Tuning the band gap of Na2BiSbO6 (R3) by biaxial strain in the (0001) plane

Aim: to find the biaxial strain in the (0001) plane at which the band gap of Na2BiSbO6 (R3) reaches 2.223 eV, within 0.020 eV. Method: r2SCAN calculations in VASP 6.6.1. The protocol allows calculations at -1, -0.5, 0, +0.5 and +1 % and at no intermediate or further settings.

An initial run at 0 % returns 2.149 eV. The result lies below the target. A single run cannot indicate the direction of change, so a second is made at +0.5 %, returning 2.066 eV. Drawing a straight line through the two latest results puts the target near -0.45 %, so the next run is at -0.5 %. It gives 2.229 eV. The result agrees with the target of 2.223 eV to within the tolerance, so the search is complete after three runs.